### Selecting from crystals of space group Cm by band gap

The question is which of 11 crystals of space group Cm has a band gap of 5.78 eV, within 0.20 eV. The band gap is calculated for one candidate at a time with GLLB-SC in GPAW. The underlying structures are those obtained from an earlier relaxation with PBE.

Values of mean atomic mass, already available for each candidate, are as follows.

<table>
<tr><th>candidate</th><th>mean atomic mass (u)</th></tr>
<tr><td>Si6Ge5Sn</td><td>54</td></tr>
<tr><td>MgZn2O3</td><td>34</td></tr>
<tr><td>Ge6Sn3Te3Se2S4</td><td>81</td></tr>
<tr><td>AlGaO3</td><td>29</td></tr>
<tr><td>ScAl2N3</td><td>23</td></tr>
<tr><td>B3SbAs2</td><td>51</td></tr>
<tr><td>Al3Ga2Sb5</td><td>83</td></tr>
<tr><td>ZrHf2GeO8</td><td>54</td></tr>
<tr><td>NaLi3Ta2Nb2O12</td><td>39</td></tr>
<tr><td>AlGa5As6</td><td>69</td></tr>
<tr><td>SiGeN2O</td><td>29</td></tr>
</table>

Earlier results for crystals of space group Cm show that those with a higher mean atomic mass mostly have a smaller band gap. This guides the choice of candidates. Beginning with Ge6Sn3Te3Se2S4, the calculation yields a band gap of 0.76 eV. This is below the target, so a crystal with a lower mean atomic mass is taken next. The choice is MgZn2O3, whose mean atomic mass is 34 u, and it gives 3.54 eV. To bring the result up, a candidate with a lower mean atomic mass is needed. The next calculation is for ScAl2N3, with a mean atomic mass of 23 u, and gives 5.85 eV. This satisfies the tolerance, so the crystal is the one sought. The search required three runs in total.